Exercise: screening crystals that contain germanium by shear modulus

Among 10 crystals that contain germanium, one with a shear modulus of 82.7 GPa, within 5.0 GPa, is to be found. Candidates are calculated one by one with PET-OMAD-S in UPET 0.3.1.

From earlier calculations we already know the volume per atom of every candidate. These values are collected in the following table.

| candidate | volume per atom (Å³) |
|---|---|
| ZrTiGe2 (P-6m2) | 18.39 |
| Ge4Te3Se (R3m) | 25.47 |
| Si5GeC2 (P-42m) | 14.77 |
| Nb2Ge3C5 (R3m) | 12.84 |
| GeC7 (P-43m) | 7.07 |
| WMoSi2Ge2 (P4mm) | 14.08 |
| BaSiGe (R3m) | 27.50 |
| Si3GeSnPb3 (Cm) | 29.15 |
| Mg3Si2GeN6 (P31m) | 11.24 |
| Ir6Si2Ge (P-6) | 14.05 |

Since earlier results for crystals that contain germanium show the shear modulus mostly falling as the volume per atom rises, we choose candidates with this in mind.

For the first candidate, Ge4Te3Se, we obtain a shear modulus of 25.3 GPa. We are below the target, so we move to ZrTiGe2, with a smaller volume per atom of 18.39 Å³. Its result is 59.6 GPa. Drawing a straight line through the last two points, we expect the target near a volume per atom of 13.62 Å³. The closest remaining candidate is Ir6Si2Ge, at 14.05 Å³, which yields 39.6 GPa. Contrary to the rule of thumb, Ir6Si2Ge takes us further from the target. Other factors besides the volume per atom must play a role, and we carry on. Since the value is too low, we look for a smaller volume per atom. Mg3Si2GeN6, at 11.24 Å³, gives 83.7 GPa. That matches the target of 82.7 GPa, and the search is complete.